The question here is at which share of B replaced by C the lattice parameter a of OsB2 (Pmmn) reaches 2.8811 Å, within 0.0020 Å. I answered it with r2SCAN calculations in VASP 6.6.1. I should say that runs are possible at 0, 6.25, 12.5 and 25 % and at nothing in between.

At 12.5 %, the first calculation gave 2.8664 Å.

This is below the target, but a single run doesn't show which way to move. A second run at 25 % gave 2.8145 Å.

Drawing a straight line through the last two results puts the target at roughly 9.0 %. The closest setting I could use was 6.25 %, and it gave 2.8756 Å.

Since the last step helped but didn't go far enough, I continued to 0 %. The result was 2.8809 Å.

This result is close enough to 2.8811 Å, so no further runs are needed. The search took four runs in total.